Target: shear modulus of SiGe (zinc blende) equal to 55 GPa, tolerance 4 GPa. Variable: share of Ge replaced by C. Method: PBE. Program: VASP. Runs are available only at the following settings: 0, 25, 75 and 100 %.

First run: setting 100 %, result 187 GPa. The first run used a setting at one end of the available range and gave a value above the target. Only settings on one side remain. The next run uses 25 % and gives 65 GPa.

Direction correct, step insufficient. Next run at 0 %: 56 GPa. The result agrees with the target of 55 GPa within the tolerance. The search is complete after three runs.